### Matching a required shear modulus within crystals of four elements

Out of 16 crystals of four elements, I want one whose shear modulus comes to 62.6 GPa within 5.0 GPa. The calculations use PET-OMat-S in UPET, and I do them for one candidate at a time. I collected the volume per atom of the candidates from earlier calculations in the following table.

| candidate | volume per atom (Å³) |
|---|---|
| HfNi2PtSi4 (Pm) | 14.715 |
| ZrHf6TiN8 (Fm-3m) | 11.479 |
| ZrMoSiC (R3m) | 14.603 |
| ZrHfCN (P3m1) | 12.386 |
| HfTiSi3Ge (C2) | 15.719 |
| TaNbCN (P6_3mc) | 11.361 |
| GaInAsN (Cm) | 19.474 |
| Ti3V2C2N3 (R3m) | 9.450 |
| In5Sb2AsP2 (Cm) | 30.857 |
| Sm2AgAuSb4 (P-4m2) | 25.161 |
| Ti3Pt3SiGe2 (P3m1) | 17.621 |
| CoNi3Pt4Si8 (Pm) | 13.673 |
| Hf4In2BO (P-3m1) | 18.238 |
| ZnBe3SeS3 (R3m) | 16.590 |
| Ta2AlCo8Ir (Cm) | 12.245 |
| ZnCd4TeS4 (I-4m2) | 26.666 |

Earlier results for crystals of four elements show that those with a larger volume per atom mostly have a lower shear modulus. This relation guides the choice among the candidates.

The first candidate is ZnCd4TeS4, with a shear modulus of 18.0 GPa.

Below the target, so next comes GaInAsN, whose volume per atom is smaller at 19.474 Å³. It gives 37.8 GPa.

From the last two runs, a straight line reaches the target at a volume per atom of about 10.466 Å³. I took TaNbCN (11.361 Å³), the nearest one left, and got 162.2 GPa.

A linear estimate from the last two results points to a volume per atom near 17.857 Å³. The closest remaining crystal is Ti3Pt3SiGe2, at 17.621 Å³, which gives 59.5 GPa.

The result meets the target value 62.6 GPa, so this is the crystal I was looking for.